Finding the share of N replaced by S that gives GaInN2 (Pmn2_1) the wanted lattice parameter b

We want to find the share of N replaced by S at which GaInN2 (Pmn2_1) has a lattice parameter b of 5.940 Å, give or take 0.010 Å. To find it, we run PBE in VASP. We can only run the calculation at a fixed set of settings, namely 0, 6.25, 12.5 and 25 %.

The first run, at 6.25 %, gives 5.991 Å. That's over the target, and a single run doesn't show the direction. So we try 25 %, and that gives 6.207 Å.

If we draw a straight line through the last two runs, it reaches the target at about 1.8 %. The nearest setting we can use is 0 %, and that gives 5.945 Å. This is close enough to the target of 5.940 Å, and we can stop.